The search covers 12 crystals of four elements. Target: an effective electron mass of 0.22 mₑ, within 0.02 mₑ. Each run is one revPBE calculation in GPAW 26.7.0 for one candidate. The structures used here come from an earlier relaxation with PBEsol. From earlier calculations, the minimum direct gap of each candidate is known:

```
candidate    structure  minimum direct gap (eV)
BaCaCu4O4        I-4m2                      1.7
Al4GaInN6           Cm                      2.4
Al4GaIn7N12       P3m1                      0.5
ScAl2GaN4           Pm                      3.5
ZrSnPb2O6         Pmm2                      2.3
TiSnPb2O6         P4mm                      2.1
Al2GaIn3N6          Cm                      0.8
B6Sb2AsP3           Pm                      0.7
AlGa4InN6         P3m1                      1.1
Ba2SrTi3O9        Cmmm                      2.0
YAl4GaN6            Cm                      3.0
K2LiBiCl6       P4/mmm                      1.6
```

We use a trend from earlier results. In crystals of four elements, the effective electron mass is mostly larger when the minimum direct gap is larger.

We start with AlGa4InN6. The result is 0.17 mₑ. Since the result is too low, we choose a crystal with a larger minimum direct gap. This is K2LiBiCl6, at 1.6 eV. Its result is 0.21 mₑ. This is the crystal we wanted. It took two runs.